The strain along [1-100] under uniaxial stress at which the volume per atom of MgZn3Se2S2 (P3m1) reaches 21.873 Å³, within 0.010 Å³, was determined by calculations with PBEsol in VASP. No runs can be made at settings other than 0, +1, +2 and +3 %.

The search was started at 0 %, where 21.618 Å³ was obtained.

It is known that stretching a crystal usually gives it more volume. With the current value too low, the search was therefore moved to +1 %, where 21.702 Å³ was found.

From a straight line through the last two runs, the target is expected at about +3.0 %. The closest available setting is +3 %, and it gave 21.872 Å³.

The tolerance is met by this value, so the search was concluded.